# Films that contain aluminium screened by band gap

Aim: to find which of 12 films that contain aluminium has a band gap of 1.32 eV, within 0.05 eV. The band gap is calculated with PBE in VASP, one candidate at a time.

The table below lists the mean nearest-neighbour distance of each candidate, taken from earlier calculations.

```
candidate,crystal structure,film,mean nearest-neighbour distance (Å)
Al2CuRu(110),Cmme,8.7 Å,2.53
AlCu(10-10),R-3m,4.0 Å,2.51
GaAlN2(11-20),R3m,4.7 Å,1.85
Al4GaAs4P(11-20),R3m,6.0 Å,2.43
Al4SbAs3(11-20),R3m,10.4 Å,2.49
AlCu3(100),Pmmn,4.2 Å,2.60
AlIn4As3P2(11-20),R3m,6.4 Å,2.55
AlN(11-20),–,"8 Å, Al at the surface",1.85
NbAlRu2(110),P4/mmm,4.4 Å,2.58
Al3Ni5Sn2(110),–,"10 Å, Sn at the surface",2.48
Al2InBi2As(010),Cm,8.9 Å,2.61
InAlN2(11-20),P3m1,8.3 Å,1.93
```

For films that contain aluminium, previous results show that the band gap is mostly smaller where the mean nearest-neighbour distance is larger. The next candidate is chosen with this in mind.

1. The first candidate is Al4GaAs4P(11-20), and its band gap comes out at 0.38 eV.
2. The result falls short of the target. The next candidate therefore has a smaller mean nearest-neighbour distance: InAlN2(11-20) (1.93 Å), which gives 0.92 eV.
3. Since the value lies below the target, GaAlN2(11-20) is chosen for its smaller mean nearest-neighbour distance of 1.85 Å. Its result is 1.30 eV.

This crystal is therefore the one sought, and no further candidates are examined.